### Finding the pressure that gives Si3Ge2SnN8 (Pm) a target mean nearest-neighbour distance

For Si3Ge2SnN8 (Pm), the pressure is varied until the mean nearest-neighbour distance comes to 1.7482 Å within 0.0010 Å. Runs use the unnamed code with r2SCAN. The available settings are 0, 5, 10 and 15 GPa. Runs at other settings are not possible.

The search starts at 0 GPa with a result of 1.7715 Å. So far the value is too high. Given that pressure usually brings the atoms closer together, 5 GPa is run next and produces 1.7626 Å. Drawing a straight line through the last two runs puts the target at about 13.1 GPa. The run at 15 GPa, nearest to it, gives 1.7476 Å. The result lies within the tolerance of the target, and the search stops after three runs.